The aim is to find the biaxial strain in the (001) plane at which the maximum zone-centre phonon frequency without LO shift of AlGa2As3 (Imm2) equals 348.1 cm⁻¹, within a tolerance of 1.0 cm⁻¹. The calculations use PBEsol in VASP. The set of settings at which calculations were possible is limited to -0.8, 0, +0.8 and +1.6 %.

The starting point is +0.8 %, for which the calculation returns 351.0 cm⁻¹.

As the value is too high and the direction of change is not yet known, a further calculation is performed at +1.6 %. It gives 345.9 cm⁻¹. No available setting meets the target. The target of 348.1 cm⁻¹ lies between the results for the neighbouring settings +0.8 % and +1.6 %, yet neither result falls within the tolerance. The closer of the two is +1.6 %, with 345.9 cm⁻¹. Linear interpolation between them reaches the target at approximately +1.25 %.